The question here is at which thickness of a film with (001) faces the work function of TiSi2 (Cmcm) comes to 4.322 eV, to within 0.009 eV. Calculations with PBE in VASP 6.6.1 are used to find it. The settings open to us are limited to 3.6, 5.4, 7.2 and 8.9 Å, so only these can be considered.

A first run at 5.4 Å gives a value of 4.426 eV.

This is too high, and a single run does not tell us which way to go, so we make a second run at 7.2 Å. It gives 4.431 eV.

That took us further from the target, so we try 3.6 Å instead, on the other side, and obtain 4.325 eV.

That lies close enough to the target of 4.322 eV, and the search is complete after three runs.